Choosing the biaxial strain in the (001) plane at which AlInAs2 (P-4m2) attains a required density

At which biaxial strain in the (001) plane does the density of AlInAs2 (P-4m2) reach 4.940 g/cm³, to within 0.009 g/cm³? Calculations with PBEsol in VASP are used to find out. Runs are possible at -3.6, -2.4, -1.2 and 0 % and at no other settings.

We begin at 0 %, which gives 4.769 g/cm³. The current value is too low. It is known that stretching a crystal usually lowers its density, so the appropriate next step is −2.4 %, for which the value is 4.881 g/cm³. Drawing a straight line through the last two results, we expect the target at about −3.7 %. The nearest setting we can use is −3.6 %. It gives 4.943 g/cm³. The value lies inside the tolerance, so the search finishes with three runs.

Taken together, the runs form the table below, arranged in the order in which they were made.

```
strain (%)  density (g/cm³)
0                     4.769
−2.4                  4.881
−3.6                  4.943
```